Using PET-MAD-S 1.6 in UPET, the volume per atom of Sr2Cu2SiGe (Pmm2) is calculated at several values of the biaxial strain in the (001) plane until it comes to 23.387 Å³, within 0.050 Å³. The available settings are -2, -1, 0, +1 and +2 %. Runs at other values are not possible.

A first calculation at 0 % gives 23.022 Å³. Current value: too low. Because stretching a crystal usually gives it more volume, the search moves toward +1 %. Result: 23.291 Å³.

The direction was right but the step too small. A run at +2 % gives 23.553 Å³. No available setting meets the tolerance. The target 23.387 Å³ falls between the results of the neighbouring settings +1 % and +2 %. Of these, +1 % comes closest, at 23.291 Å³. Drawing a straight line between the two results, the target would be reached at about +1.4 %.